# Search for the pressure that gives K2CuPbCl6 (Fm-3m) a target lattice parameter a

The search concerns K2CuPbCl6 (Fm-3m): which pressure gives a lattice parameter a of 10.3853 Å, within 0.0100 Å? It is carried out with MACE-MPA-0 in MACE 0.3.16. Calculations are possible at 0, 0.5, 1 and 1.5 GPa and at no other setting.

The first run is made at 0 GPa. Result: 10.4784 Å. So far the result is too high. It is known that pressure usually shortens the lattice parameters. The next setting was therefore 0.5 GPa, which gave 10.4200 Å. A straight line through the two latest results meets the target at about 0.80 GPa. The setting 1 GPa is taken as nearest and gives 10.3652 Å. No available setting satisfies the tolerance. 0.5 GPa and 1 GPa are neighbours whose results enclose 10.3853 Å, but neither is close enough. 1 GPa is the closest, with 10.3652 Å. Linear interpolation between them gives about 0.82 GPa.